This section identifies which of 15 crystals of space group Pm-3m has a longitudinal speed of sound of 6.73 km/s, within 0.20 km/s. The longitudinal speed of sound is calculated for one candidate at a time with LDA in VASP. The table below lists the candidates together with their known mean atomic mass.

| candidate | mean atomic mass (u) |
|---|---|
| YIn3N4 | 61.17 |
| Mg3ZnO4 | 25.29 |
| SnPb3S4 | 108.57 |
| RhRu3N | 84.03 |
| Pb4TeSe3 | 149.16 |
| Hf3TaC4 | 95.56 |
| ScIn3N4 | 55.68 |
| Sn3PbS4 | 86.45 |
| RbAg3Cl4 | 68.86 |
| Fe3RhN | 56.89 |
| Sc3AlC | 34.77 |
| Y4Se3S | 78.07 |
| Ba3SnO | 109.34 |
| Sc3AlSi | 37.99 |
| Hf4C3N | 95.50 |

Earlier calculations on crystals of space group Pm-3m indicate that mean atomic mass and longitudinal speed of sound mostly move in opposite directions: a higher mean atomic mass usually accompanies a lower longitudinal speed of sound. The candidates are chosen accordingly.

1. The initial calculation, for RbAg3Cl4, yields 3.56 km/s.
2. The value lies below the target. The search therefore moves to Sc3AlC, with a lower mean atomic mass of 34.77 u, and obtains 8.39 km/s.
3. Joining the two latest results by a straight line gives a mean atomic mass of roughly 46.49 u for the target. Among those left, Sc3AlSi (37.99 u) is nearest, and its result is 6.80 km/s.

With its result inside the tolerance, this crystal is the one sought, and no further candidates are examined.